### Screening point defects in crystals that contain selenium for a target change in volume per atom

The question is which of 10 point defects in crystals that contain selenium reaches a change in volume per atom of 3.336 %, with a tolerance of 0.090 %. Candidates are calculated individually with PET-OMat-S+D3(BJ) in UPET.

For each candidate, the distance to the site's neighbours from earlier calculations is given below.

<table>
<tr><th>candidate</th><th>crystal structure</th><th>defect</th><th>mean distance to neighbours (Å)</th></tr>
<tr><td>ScAlSe3</td><td>P3m1</td><td>Sn-doped, cell of 35 atoms</td><td>2.7030</td></tr>
<tr><td>Zn5CdTeSe5</td><td>Cm</td><td>20% Cu</td><td>2.4080</td></tr>
<tr><td>MgZn4Se2S3</td><td>R3m</td><td>11.1% Cl</td><td>2.6553</td></tr>
<tr><td>Cd2SeS</td><td>R3m</td><td>14.3% As, −3% biaxial strain in the (0001) plane</td><td>2.5448</td></tr>
<tr><td>MoSeS</td><td>P6_3mc</td><td>Bi-doped, cell of 24 atoms</td><td>2.8266</td></tr>
<tr><td>ZnCd2SeS2</td><td>Imm2</td><td>Br-doped, cell of 30 atoms</td><td>2.7961</td></tr>
<tr><td>Ga2In2TeSe3</td><td>P3m1</td><td>25% Ge, −3% biaxial strain in the (0001) plane</td><td>2.7372</td></tr>
<tr><td>CdSe</td><td>rock salt</td><td>Br-doped, cell of 32 atoms</td><td>2.9409</td></tr>
<tr><td>Zn2SeS</td><td>R3m</td><td>Li-doped, cell of 28 atoms</td><td>2.4187</td></tr>
<tr><td>GaInSeS</td><td>P-6m2</td><td>P-doped, cell of 32 atoms</td><td>2.3692</td></tr>
</table>

Among point defects in crystals that contain selenium, a larger distance to the site's neighbours has mostly gone with a larger change in volume per atom in earlier results. The choice of candidates follows this trend. The search starts with Cd2SeS with 14.3% As, which gives 0.596 %. Since the value is below the target, a crystal with a larger distance to the site's neighbours is chosen next. This is Bi-doped MoSeS (2.8266 Å), which gives 3.375 %. With this result the target of 3.336 % is met, and the search stops after two runs.